Selecting a crystal from crystals that contain bromine by its minimum direct gap

The task is to find, among 10 crystals that contain bromine, one with a minimum direct gap of 2.7 eV to within 0.2 eV. I run PBE in Quantum ESPRESSO 7.5 for one candidate after another.

From earlier calculations I already have the formation energy for every candidate:

```
candidate            formation energy (eV/atom)
Rb2SrPbBr6 (P2_1/c)                       -1.75
Ag6TeSBr2 (C2)                            -0.17
KSn2Br5 (I4/mcm)                          -1.13
Cs2InBiBrCl5 (I4mm)                       -1.44
Ba3CaBr8 (Pm-3m)                          -2.27
RbPb2PBr2 (P-6m2)                         -0.82
K2BrCl (P4mm)                             -1.84
K6IBrO2 (P4/mmm)                          -1.33
K4Br3Cl (Cmmm)                            -1.80
CsSrBrCl2 (P4/mmm)                        -2.27
```

In earlier results for crystals that contain bromine, the minimum direct gap mostly went down when the formation energy went up. This guides the search.

The search begins with Cs2InBiBrCl5. Its minimum direct gap is 1.4 eV. Below the target. A crystal with a lower formation energy comes next, K2BrCl with -1.84 eV/atom, giving 4.2 eV. Drawing a straight line through the last two points, I expect the target near a formation energy of -1.63 eV/atom. I take Rb2SrPbBr6, at -1.75 eV/atom the nearest one left, and get 2.7 eV. The result lies within the tolerance, so this crystal is the one sought.